Setting the density of Ti3MoN2 (Imm2) by varying the strain along [001] under uniaxial stress

The question is this. At which strain along [001] under uniaxial stress does the density of Ti3MoN2 (Imm2) reach 5.961 g/cm³, within 0.008 g/cm³? Calculations with PBEsol in VASP will answer it. The choice of setting is limited. A run can be made at -1.5, 0, +1.5 and +3 % only.

The first run, at -1.5 %, gives 6.125 g/cm³. So far the result is too high. It is known that stretching a crystal usually lowers its density. The search therefore moves to +1.5 %. The value there is 6.021 g/cm³.

The last two runs define a straight line. It meets the target at roughly +3.2 %. The closest setting available is +3 %, with a result of 5.963 g/cm³. This is within the tolerance. No further run is needed.